# HfTi3Si3Ge (Pm): setting the volume per atom by changing the biaxial strain in the (010) plane

At which biaxial strain in the (010) plane does the volume per atom of HfTi3Si3Ge (Pm) reach 15.228 Å³, within 0.030 Å³? Calculations with PBEsol in VASP 6.6.1 answer this. Only the values -1.6, -0.8, 0, +0.8 and +1.6 % can be sampled in the calculations.

A first run at +1.6 % yields 15.674 Å³.

The value so far is too high. We know that stretching a crystal usually gives it more volume. The next run therefore used 0 %. It gave 15.372 Å³.

The last two runs, joined by a straight line, point to about -0.76 %. At -0.8 %, the nearest available setting, the result is 15.219 Å³.

At -0.8 %, the value is 15.219 Å³. This meets the target of 15.228 Å³. The search took three runs.